## Looking for the biaxial strain in the (11-20) plane that gives Co3Cu (P-3m1) the wanted density

This search looks for the biaxial strain in the (11-20) plane that brings the density of Co3Cu (P-3m1) to 8.934 g/cm³ (tolerance 0.020 g/cm³). Calculations use PET-OMat-S in UPET. The available settings are limited to -1.5, -0.75, 0, +0.75 and +1.5 %, and the answer must be sought among these.

Run 1 at 0 % gives 9.025 g/cm³. With the value too high and knowing that stretching a crystal usually lowers its density, we step over to +1.5 %. That run gives 8.854 g/cm³.

A straight line through the last two runs hits the target at about +0.80 %. The nearest available setting is +0.75 %, which gives 8.941 g/cm³. This falls within the tolerance of the target, and the search ends after three runs.

Below is the full list of runs described above, kept in run order.

```
strain (%),density (g/cm³)
0,9.025
1.5,8.854
0.75,8.941
```